Share of V replaced by Nb needed for a given density in V3As (Pm-3n)

V3As (Pm-3n): the share of V replaced by Nb that gives a density of 7.757 g/cm³ within 0.070 g/cm³ is sought. Each run uses r2SCAN in the unnamed plane-wave code. Only 0, 33.3, 50, 83.3 and 100 % are open for calculation.

Starting at 50 %: 8.038 g/cm³. Above target. One run does not show which way to go, so 100 % is tried next: 8.727 g/cm³. The last two runs put the target at about 30 % on a straight line. The closest setting, 33.3 %, gives 7.784 g/cm³. That meets the target of 7.757 g/cm³ within tolerance. Search closed after three runs.